For Al2InSbAs2 (Imm2), the minimum direct gap depends on strain along [001] under uniaxial stress. Which value gives 1.18 eV, within 0.01 eV? HSE06 calculations in PySCF 2.15.1 decide. Before these calculations, the crystal structures had been relaxed with another method, r2SCAN. For this search, the available settings are -3, -2, -1 and 0 %. Values in between cannot be calculated.

We start at −1 %. The result is 1.12 eV. The result is too low. One run says nothing about direction. So 0 % is tried. The result is 1.08 eV. Wrong direction. We turn around and try −3 %, which gives 1.18 eV. The search ends at −3 %. Its value of 1.18 eV lies within the tolerance. Total: three runs.